Finding the biaxial strain in the (001) plane that gives Co2PtIr (C2/m) the volume per atom we want

At which biaxial strain in the (001) plane does Co2PtIr (C2/m) reach a volume per atom of 13.105 Å³, within 0.030 Å³? I worked this out with PET-OMat-S calculations in UPET. Keep in mind that the calculations can only be done at -1, 0, +1 and +2 %.

Starting at 0 %, the calculation gave 13.306 Å³. With the current value too high, and given that stretching a crystal usually gives it more volume, the sensible next step was −1 %. It produced 13.124 Å³. This lands close enough to the target of 13.105 Å³, and the search ended after two runs.